## Looking through films that contain selenium for the required electron affinity

Among 12 films that contain selenium, I am looking for one with an electron affinity of 3.150 eV, within 0.070 eV. I calculate the electron affinity one candidate at a time with PBEsol+D3(BJ) in GPAW. For the structures I used geometries previously relaxed with PBEsol.

I start from earlier calculations, which give the band gap for every candidate:

```
candidate              crystal structure                     film  band gap (eV)
Be3Te2Se(110)                          –  12 Å, Se at the surface          2.684
ZnBe3Cd2Te3Se3(10-10)               P31m                   12.2 Å          1.758
LiInSe2(110)                       I-42d                    8.4 Å          1.868
ZnCdSeS(11-20)                       R3m                    8.1 Å          1.748
TlAgSe2(11-20)                       R3m                    4.3 Å          1.027
Sn3TeSe3S2(110)                        –   8 Å, Te at the surface          0.388
ZnCd2SeS2(010)                      Imm2                   12.1 Å          1.468
SnSeS(110)                             –    8 Å, S at the surface          0.673
Cd2As2SeO6(110)                        –  11 Å, Se at the surface          1.594
MgCdSe2(100)                      Pmn2_1                    8.5 Å          2.005
MgZn2SeS2(11-20)                    P3m1                    3.9 Å          3.011
InAgSe2(100)                      P4/nmm                    7.9 Å          0.169
```

Among films that contain selenium, earlier results show that a larger band gap mostly goes with a smaller electron affinity. I let this guide which candidate to try.

1. I started with MgCdSe2(100). Its electron affinity comes out as 4.083 eV.
2. Above target, so the next candidate is MgZn2SeS2(11-20), with a larger band gap of 3.011 eV. It gives 3.175 eV.

This is the crystal I was looking for, so the search ends after two runs.